Which of 11 crystals that contain selenium has a volume per atom of 23.85 Å³, within 0.20 Å³? The volume per atom is calculated for one candidate at a time with PBE in VASP 6.6.1. The following table gives the mean atomic mass, which is known for all candidates.

| candidate | mean atomic mass (u) |
|---|---|
| Ge3PbSe4 (Pm-3m) | 92.62 |
| InAuSeS (I2_12_12_1) | 105.71 |
| ZnHgSeS (Pmm2) | 94.25 |
| Zn2Cd2SeS3 (Pm) | 66.34 |
| LaGaSe3 (R-3c) | 89.11 |
| Sn2Pb2SeS3 (R3m) | 103.37 |
| V2SeI2O (P4mm) | 75.11 |
| K2CdSe2O6 (R-3m) | 40.41 |
| Hg5SeS4 (R3m) | 121.02 |
| ZnPtSe2 (C2/m) | 104.60 |
| Sn8Te3Se3S2 (Pmm2) | 102.09 |

Among crystals that contain selenium, a higher mean atomic mass has mostly gone together with a larger volume per atom in earlier results, and the choice of candidates is guided by this. Starting with K2CdSe2O6, we obtain a volume per atom of 17.11 Å³. The value falls short of the target, so we turn to a higher mean atomic mass and calculate LaGaSe3 (89.11 u), which yields 25.03 Å³. The last two results define a straight line that reaches the target at a mean atomic mass of about 81.85 u. The nearest candidate still available is V2SeI2O, with 75.11 u, and its result is 24.71 Å³. The result lies above the target. Moving to a lower mean atomic mass, we calculate Zn2Cd2SeS3 (mean atomic mass 66.34 u) and find 23.90 Å³. With this result, the crystal sought has been found, after four runs in total.